Mean nearest-neighbour distance of MgZn2O3 (Cmc2_1) as a function of biaxial strain in the (001) plane

The mean nearest-neighbour distance of MgZn2O3 (Cmc2_1) depends on the biaxial strain in the (001) plane. The setting at which it reaches 1.9477 Å, within 0.0020 Å, is located here by calculations with PBEsol in VASP 6.6.1. It should be understood that results can be obtained solely at -3, -1.5, 0, +1.5 and +3 %.

The first run, at 0 %, gives 1.9694 Å. The next run uses -3 % and gives 1.9485 Å. This setting was chosen because the value so far was too high, and stretching a crystal usually moves its atoms apart. This value lies within the tolerance, so no further runs are needed.